We want to find the biaxial strain in the (100) plane at which the in-plane stress of TaNbNi6 (Pmm2) comes to −6.5 GPa, to within 0.6 GPa, using PBE calculations in VASP. Only the settings -1.5, -0.75, +0.75 and +1.5 % are available for runs.

Our first calculation was done at +1.5 %. It gives 5.5 GPa.
Our current value was too high. Physics helps here: more stretching needs more tensile stress. That fixes the side of the next setting, +0.75 %, and the run there gave 2.9 GPa.
Taking a straight line through the last two runs, we expect the target near −1.96 %. The run at −1.5 %, the nearest setting available, gives −6.5 GPa.
With −6.5 GPa at −1.5 %, the target is reached, and the search is complete after three runs.

For reference, all of these runs are collected in the following table in the order they were carried out.

```
strain (%)  in-plane stress (GPa)
1.5                           5.5
0.75                          2.9
−1.5                         −6.5
```